# Finding the strain along [001] under uniaxial stress at which ZnS (zinc blende) reaches a target birefringence

The question here is at which strain along [001] under uniaxial stress the birefringence of ZnS (zinc blende) reaches -0.012, within 0.002. Calculations with r2SCAN+D4 in the unnamed code are used to answer it. Within this work, runs are possible at -2, -1, 0, +1 and +2 % and at no other settings.

The first run, at 0 %, gives 0.000. The value is too high. Which way to move is not yet known from one run, so +1 % is tried next and gives 0.011. Drawing a straight line through the last two results puts the target at about -1.1 %, so the next run is at -1 %, the nearest setting available. It gives -0.011. With this value inside the tolerance, the search is complete after three runs.

The table below lists all runs described above, in the order in which they were carried out.

```json
[
  {"strain (%)": 0, "birefringence, extraordinary less ordinary index": 0.000},
  {"strain (%)": 1, "birefringence, extraordinary less ordinary index": 0.011},
  {"strain (%)": -1, "birefringence, extraordinary less ordinary index": -0.011}
]
```